The aim is to find the strain along [0001] under uniaxial stress at which MnFeNi (P3m1) has a density of 9.331 g/cm³, within 0.009 g/cm³. The runs were made with PBEsol in Quantum ESPRESSO. Runs are possible at -2.25, -1.5, -0.75 and 0 %, and not at any setting in between.

The first run, at 0 %, gives 9.228 g/cm³. It is known that stretching a crystal usually lowers its density. As the value obtained so far is too low, the search moves to -1.5 %, and the result there is 9.312 g/cm³.

The result approached the target but fell short, so the search continues at -2.25 %, which gives 9.358 g/cm³. The search ends without a match. The target, 9.331 g/cm³, lies between the results of the neighbouring settings -2.25 % and -1.5 %, and both miss it by more than the tolerance. The nearest is -1.5 % at 9.312 g/cm³, and linear interpolation places the target near -1.81 %.